### Formation energy across crystals of four elements and the search for a target value

The question here is which of 11 crystals of four elements has a formation energy of -1.3765 eV/atom, within 0.1000 eV/atom. The formation energy is calculated with AM05 in SIESTA 5.4.2, one candidate at a time.

Earlier calculations give the volume per atom for every candidate, as follows:

```
candidate           volume per atom (Å³)
Y2ScAlO6 (P-6m2)                    12.6
TiNi8Si6Ge (R3)                     11.6
ZrHfTi2O8 (P2)                      12.7
RbPH2O4 (P2_1/m)                    13.3
ZnCdPbSe3 (P3m1)                    29.3
SrFeNO2 (P4/mmm)                    11.1
InBSbAs (Pmm2)                      23.2
Hf2TiNbN4 (Pmmm)                    10.8
CdCu2SnTe4 (I-42m)                  30.4
Sr2TlAgO4 (P4/mmm)                  19.2
Al3GaTe2Se2 (C2)                    25.0
```

In earlier results for crystals of four elements, the ones with a larger volume per atom were mostly also the ones with a higher formation energy, and that guided the order of the search. First came InBSbAs. Its formation energy came out at 0.2850 eV/atom. That is too high, so the next candidate has a smaller volume per atom: RbPH2O4, with 13.3 Å³. It gave -1.8844 eV/atom. Since the result is below the target, I moved to a larger volume per atom and took Sr2TlAgO4 (19.2 Å³), which gave -1.4402 eV/atom. That matches the target of -1.3765 eV/atom within the tolerance, so this is the crystal I was looking for. It took three runs to find it.